**Tuning the lattice parameter c of ReW6 (C2/m) by share of W replaced by V**

A series of MACE-MPA-0 calculations in MACE was undertaken to establish the share of W replaced by V at which the lattice parameter c of ReW6 (C2/m) lies within 0.0007 Å of 2.7480 Å. Only the settings 0, 4.17, 8.33 and 16.67 % are open to calculation in the present work.

The initial run was made at 0 % and produced 2.7498 Å.

The first run used the setting at one end of the range, and its value came out too high. That leaves only the settings on one side, so 8.33 % is tried next. It gives 2.7436 Å.

A linear estimate from the last two results places the target at about 2.4 %. The run was made at 4.17 %, the closest setting available, and yielded 2.7464 Å.

No setting was found. The settings 0 % and 4.17 % are neighbours, and their results enclose the target of 2.7480 Å, but each lies outside the tolerance. The result of 4.17 %, 2.7464 Å, is the closer one. By linear interpolation, the target corresponds to approximately 2.2 %.